Problem: find a crystal among 11 crystals that contain germanium with a formation energy of −1.6426 eV/atom, within 0.0700 eV/atom. Method: calculate the formation energy with r2SCAN in the unnamed plane-wave code, candidate by candidate.

The volume per atom of the candidates, from earlier calculations, is as follows.

```
candidate      structure  volume per atom (Å³)
GaGeSbTe4          I-4m2                  29.5
Si4Ge3SnPb3C5         Pm                  18.0
HfGe3O8           I4/mmm                   9.5
Sc2GeTe2S2         I-4m2                  25.2
CdGeAsP              R3m                  24.5
Zr2NiPtGe2         P-4m2                  18.2
Zr2WMoSi4Ge4        Pmm2                  15.7
Sc2FeGe2Sn4       I4/mmm                  21.2
Ge2CO6                C2                  11.1
FeCoRuGe           F-43m                  12.5
SiGe2Pb              R3m                  26.2
```

Among crystals that contain germanium, a larger volume per atom mostly goes with a higher formation energy, according to earlier results. We use this to choose the next candidate.

For the first candidate, FeCoRuGe, the calculation gives −0.2049 eV/atom. This is too high, so the next candidate should have a smaller volume per atom: HfGe3O8, with 9.5 Å³. It gives −1.6348 eV/atom. This is the crystal we were looking for, so the search ends here.